This memo tracks a search on HfS2 (CdI2 type). The biaxial strain in the (0001) plane is varied until the electronic permittivity is 9.40 within 0.06. All runs use PBE+D3(BJ) in VASP. The run grid is fixed at -2, -1, 0, +1 and +2 %. Points between these settings cannot be run.

Run 1 at 0 % gives 9.03. Below target. We try +2 % to learn which way to move. It gives 8.52. The last two points, joined by a straight line, hit the target near -1.5 %. Next run: -1 %. Result: 9.38. That meets the target of 9.40 within the tolerance. No further runs are needed.